To find a crystal with a formation energy of -3.057 eV/atom, within 0.100 eV/atom, among 13 crystals of space group P4/nmm, the candidates are calculated successively with PBE+D3(BJ) in GPAW.

For each candidate, the mean atomic mass is already available and is listed below.

| candidate | mean atomic mass (u) |
|---|---|
| BaCuTeF | 87 |
| CuBr | 72 |
| CaHBr | 40 |
| GaAuS2 | 83 |
| CaSnF4 | 39 |
| SrCaF4 | 34 |
| CuSnO2 | 54 |
| GaAuSe2 | 106 |
| YIO | 77 |
| Bi2Te | 182 |
| InAs | 95 |
| ZrSiTe | 82 |
| CaGeF4 | 31 |

Among crystals of space group P4/nmm, a higher mean atomic mass has in earlier results mostly gone together with a higher formation energy. The search draws on this tendency.

The search begins with SrCaF4, whose formation energy is calculated to be -3.635 eV/atom. This result is too low, so a crystal with a higher mean atomic mass is taken next: CaHBr, with a mean atomic mass of 40 u. It gives -1.521 eV/atom. To lower the result, the search moves to a lower mean atomic mass, selecting CaSnF4 (39 u). The value obtained is -3.024 eV/atom. The result matches the target of -3.057 eV/atom, so this crystal is the one sought.